# Reaching a set lattice parameter b in MoSeS (Cm) by changing the pressure

For MoSeS (Cm), which pressure brings the lattice parameter b to 3.1972 Å, within 0.0010 Å? We calculate it with PBE+D3(BJ), using the unnamed code. The available runs are at 0, 0.5, 1, 1.5 and 2 GPa only.

At 2 GPa the result is 3.1923 Å. The current value is too low, and pressure usually shortens the lattice parameters. So the next run uses 1.5 GPa. The result is 3.1970 Å. That is inside the tolerance. No further runs are needed.